Goal: a volume per atom of 20.41 Å³ (tolerance 0.40 Å³) for WTe2 (Fm-3m), by adjusting the pressure. Method: PBE in the unnamed code. Calculations can be carried out at -2, -1, 0, 3, 7, 15, 30, 50, 75 and 100 GPa and at no other setting.

I started at 0 GPa and obtained 24.63 Å³. At this point the result is too high. I know that pressure lowers the volume per atom, so the next setting to try is 7 GPa. It gave 23.14 Å³. From a straight line through the last two runs I expected the target near 19.8 GPa. The run at 15 GPa, the nearest setting, gave 21.87 Å³. A straight line through the last two runs reaches the target at about 24.2 GPa. The nearest available setting is 30 GPa, which gave 20.24 Å³. The result lies within the tolerance of the target, so no further runs are needed.